At what share of Gd replaced by Y does GdScO3 (Pnma) reach a volume per atom of 12.42 Å³, to within 0.01 Å³? To find out, we run SevenNet-l3i5+D3(BJ) calculations in SevenNet at several settings. Calculations are possible at 0, 25, 50, 75 and 100 %, and at no other settings.

Our first setting is 75 %, which gives 12.37 Å³.

That is too low, and one run does not tell us which way to go, so we try 50 % next. It gives 12.42 Å³. The result falls within the tolerance, which completes the search.